This section determines the biaxial strain in the (001) plane required for Ga2AsP (Pmn2_1) to reach a volume per atom of 22.19 Å³ within 0.03 Å³. All runs were performed in MACE at the MACE-MPA-0 level. The runs are restricted to the settings -1, 0, +1 and +2 %.

The first setting tested was +2 %, giving 22.62 Å³.

As the result is too high and stretching a crystal usually gives it more volume, the search was moved accordingly. With 0 %, 22.18 Å³ was obtained.

The target of 22.19 Å³ is thereby met within the tolerance, and the search was stopped.

An exact value of 22.19 Å³ would be expected at approximately +0.05 %, by interpolation between the runs.